The task in this exercise is to find the share of Zr replaced by Hf that brings the longitudinal speed of sound of ZrC (rock salt) to 7.58 km/s, to within 0.10 km/s, using PBEsol as implemented in VASP. Calculations are available only at the following settings: 0, 25, 50, 75 and 100 %.

We begin at 100 % and obtain 6.29 km/s. Here the first result is too low, and it came from an extreme setting. That leaves settings on one side only. Taking 75 % next, we obtain 6.64 km/s.

The linear estimate from the last two runs is about 8 %. Taking the nearest setting, 0 %, we find 8.31 km/s. A straight line through the last two runs reaches the target at about 33 %. The nearest available setting is 25 %, which gives 7.60 km/s. Here the result meets the target within the tolerance, and the search is complete after four runs.

Each run described so far appears in the following table, in order of execution.

| share replaced (%) | longitudinal speed of sound (km/s) |
|---|---|
| 100 | 6.29 |
| 75 | 6.64 |
| 0 | 8.31 |
| 25 | 7.60 |